This search covers 8 elemental crystals. The goal is a maximum zone-centre phonon frequency without LO shift of 212.6 cm⁻¹ within 5.0 cm⁻¹, and we calculate candidates one at a time using PBE in VASP. Below is the volume per atom of each candidate, as found in earlier calculations.

```
candidate  structure  volume per atom (Å³)
Pb           diamond                  43.6
Os               hcp                  14.3
Lu               hcp                  29.2
Hg            P6/mmm                  30.2
Cu          P6_3/mmc                  12.0
Nb            P6/mmm                  18.4
Rh               hcp                  14.1
Al          P6_3/mmc                  16.5
```

In earlier results for elemental crystals, the ones whose volume per atom is larger mostly have a maximum zone-centre phonon frequency without LO shift that is lower, so the volume per atom is a useful guide here. The first candidate is Cu, and its maximum zone-centre phonon frequency without LO shift comes out as 237.1 cm⁻¹. Being too high, this points towards a larger volume per atom. The candidate Os, with a volume per atom of 14.3 Å³, gives 211.3 cm⁻¹. With that, the crystal we were after is found, after two runs.